Picking one of the crystals of space group I4/mcm that contain boron by its density

I searched 12 crystals of space group I4/mcm that contain boron for one with a density of 14.0 g/cm³, allowing 0.3 g/cm³ either way. The density of each candidate came from a separate r2SCAN calculation in VASP.

For each candidate, the mean atomic mass is already known, as listed below.

```
candidate  mean atomic mass (u)
Ti5SiB2                    36.1
Cr5SiB2                    38.7
Mn5SiB2                    40.5
Mo2B                       67.6
W2B                       126.2
Ni2B                       42.7
Pd2B                       74.5
Fe2B                       40.8
Cr2B                       38.3
Ta2B                      124.2
Ta5SiB2                   119.3
Mn2B                       40.2
```

Earlier results for crystals of space group I4/mcm that contain boron show that those with a higher mean atomic mass mostly have a higher density. That gives a sensible way to choose which candidate to try. I started with Mn2B, which gives 7.8 g/cm³. Too low, so the next choice is a crystal whose mean atomic mass is higher. That is Ta5SiB2, at 119.3 u, and it comes out at 14.2 g/cm³. This is close enough to the target of 14.0 g/cm³, so the search ends here, after two runs.